Calculations at the r2SCAN+rVV10 level with VASP 6.6.1 were used to find the biaxial strain in the (0001) plane for which the volume per atom of CdPbSeS (R3m) equals 24.0 Å³ to within 0.1 Å³. Runs can be performed only at the settings -1.5, 0, +1.5 and +3 %, and no intermediate values are accessible.

A first run at +3 % gave 25.4 Å³. The value obtained so far was too high. Since stretching a crystal usually gives it more volume, the search moved to 0 %, which gave 24.4 Å³. From a straight line through the two most recent points, the target is expected at about -1.2 %. The run at -1.5 %, the nearest available setting, yielded 24.0 Å³. Agreement within the tolerance was thereby reached after three runs, and the search was ended.